### Search among crystals that contain tin for a target effective electron mass

The task is to find which of 11 crystals that contain tin has an effective electron mass of 0.190 mₑ, within 0.010 mₑ. The effective electron mass is calculated for one candidate at a time, with r2SCAN in VASP 6.6.1.

The table shows the minimum direct gap for each candidate. These values were obtained in earlier calculations.

| candidate | structure | minimum direct gap (eV) |
|---|---|---|
| In2Cd3SnO8 | Cm | 0.8 |
| SiSn6O8 | F-43m | 2.0 |
| Si3Sn | P-4m2 | 0.7 |
| Mg2SnO4 | Imma | 3.4 |
| CdSnO3 | R32 | 1.3 |
| Cs2GeSnCl6 | Pm | 3.9 |
| ZnGe2SnN4 | Cm | 1.1 |
| KScSn2O6 | Pmm2 | 2.3 |
| Si2GeSnO8 | P-1 | 3.3 |
| Sc2Sn2O7 | Fd-3m | 3.6 |
| Zn4SiSnO8 | F-43m | 2.1 |

Among crystals that contain tin, a larger minimum direct gap mostly goes with a larger effective electron mass. The search uses this to pick candidates.

A first calculation for Mg2SnO4 yields an effective electron mass of 0.327 mₑ.

Too high a value calls for a smaller minimum direct gap. The next candidate is Si2GeSnO8, at 3.3 eV. The result is 0.342 mₑ.

The result for Si2GeSnO8 moved away from the target, against the rule of thumb. So the minimum direct gap is not all that counts. The search goes on. Since the value exceeds the target, the next candidate should have a smaller minimum direct gap. The calculation for KScSn2O6, whose minimum direct gap is 2.3 eV, gives 0.322 mₑ.

The value is above the target. The next candidate should have a smaller minimum direct gap. SiSn6O8 has 2.0 eV, and it gives 0.470 mₑ.

SiSn6O8 does not follow the rule of thumb. Its result lies further from the target. Clearly the minimum direct gap is not the whole story, and the search continues. Since the value is too high, the next candidate is CdSnO3, with a smaller minimum direct gap of 1.3 eV. Its result is 0.188 mₑ.

This value is close enough to the target. No further crystal is checked.